The question is which pressure brings the minimum direct gap of AlGa6Sb7 (Imm2) to 0.550 eV, with a tolerance of 0.030 eV. It is answered with LDA calculations in CP2K 2026.2. Results can be obtained for 0, 1.5, 3 and 6 GPa, and for no setting in between or beyond.

The initial run is at 0 GPa. It gives 0.311 eV.

Starting from an extreme setting gave a value that is too low. That leaves settings on one side only, and the next run, with 3 GPa, gives 0.654 eV.

The linear estimate from the last two runs is about 2.1 GPa. The closest setting that can be run is 1.5 GPa, and it gives 0.493 eV.

Between 1.5 GPa and 3 GPa no further setting is available, and the target of 0.550 eV falls between their results. Neither is close enough. 1.5 GPa comes nearest with 0.493 eV. A linear estimate puts the target at roughly 2.0 GPa.